## The lattice parameter a of BN (wurtzite) as a function of the pressure

At what pressure does the lattice parameter a of BN (wurtzite) come to 2.5384 Å, within a tolerance of 0.0010 Å? This is settled by calculations at the PBEsol level in VASP 6.6.1. Calculations are, however, available only at 0, 3, 6 and 9 GPa, so the answer must be drawn from these settings alone.

At 9 GPa, the calculation yields 2.5235 Å. It is known that pressure usually shortens the lattice parameters. As the result obtained so far is too low, the search moves accordingly to 3 GPa, where the value is 2.5360 Å.

The last step went in the right direction but not far enough, so the next run is at 0 GPa, further on. It gives 2.5425 Å. The search ends without success. Settings 0 GPa and 3 GPa are adjacent and bracket the target of 2.5384 Å, yet both results fall outside the tolerance. Of these, 3 GPa comes closest, giving 2.5360 Å, and a straight line between the two results would meet the target at roughly 1.9 GPa.